I want to find which of 11 gallium-doped crystals has a maximum gap near the Fermi level of 1.67 eV, within 0.04 eV. I calculate the maximum gap near the Fermi level one candidate at a time with r2SCAN in the unnamed code. From earlier calculations I already have the distance to the site's neighbours for every candidate, listed below.

```
candidate    crystal structure                      defect  mean distance to neighbours (Å)
BaSnO3        cubic perovskite  Ga-doped, cell of 40 atoms                             2.04
MgGeP2                   I-42d  Ga-doped, cell of 40 atoms                             2.36
BaSc2Se4O12                P-1  Ga-doped, cell of 38 atoms                             1.76
BiFeO3                     R3c  Ga-doped, cell of 40 atoms                             2.01
MgZn5Te3S3                  Pm  Ga-doped, cell of 24 atoms                             2.60
ZnCd2Te3                  Imm2  Ga-doped, cell of 30 atoms                             2.79
AlAgTe2                  I-42d  Ga-doped, cell of 32 atoms                             2.64
ZnCd3Te2S2                Cmm2  Ga-doped, cell of 32 atoms                             2.54
Pb3O4                     Pbam  Ga-doped, cell of 28 atoms                             2.32
Al6InSb7                   R3m  Ga-doped, cell of 56 atoms                             2.65
CdSnP2                   I-42d  Ga-doped, cell of 40 atoms                             2.38
```

I rely on a trend seen in earlier results for gallium-doped crystals: those with a larger distance to the site's neighbours mostly have a smaller maximum gap near the Fermi level.

My first calculation is for Ga-doped CdSnP2. The result is 0.86 eV. That is too low, so I take a crystal with a smaller distance to the site's neighbours: Ga-doped BaSnO3, with 2.04 Å. It gives 1.70 eV. This is the crystal I was looking for.